The goal was to find, among 15 crystals that contain lithium, a crystal with a Debye temperature of 203.7 K, give or take 10.0 K. Candidates were calculated one by one with MACE-MPA-0 in MACE.

For each candidate, the mean nearest-neighbour distance was known from previous calculations. These values are collected in the following table.

\begin{tabular}{lr}
\hline
candidate & mean nearest-neighbour distance (Å) \\
\hline
Li2GaInO4 (P2/m) & 2.11 \\
LiPt (CsCl type) & 2.56 \\
LiLa2ZnTl2 (P-6m2) & 3.04 \\
Li4Zn4AsP3 (P-43m) & 2.51 \\
LiZnGa2 (P2/m) & 2.75 \\
LiAgBi2O6 (R32) & 2.11 \\
LiPTeO6 (Imma) & 1.82 \\
NaLiTa2O6 (Pmm2) & 2.01 \\
Li2TaBiN4 (C2/m) & 2.16 \\
Li2CeP2 (P4/nmm) & 2.50 \\
Cs2NaLiSiO4 (P1) & 2.07 \\
LiI (rock salt) & 3.03 \\
LiAgBi2O6 (R3) & 2.14 \\
Sr6Li2SbAsO12 (R-3) & 2.12 \\
NaLiMn2S4 (Pm) & 2.29 \\
\hline
\end{tabular}

Among crystals that contain lithium, a larger mean nearest-neighbour distance had mostly gone together with a lower Debye temperature in earlier results. The search made use of this.

The search began with Li2CeP2, which gave 339.9 K. Too high, and the search moved to a larger mean nearest-neighbour distance, choosing LiZnGa2 (2.75 Å), which gave 202.5 K. With that result, the search had found its crystal after two runs.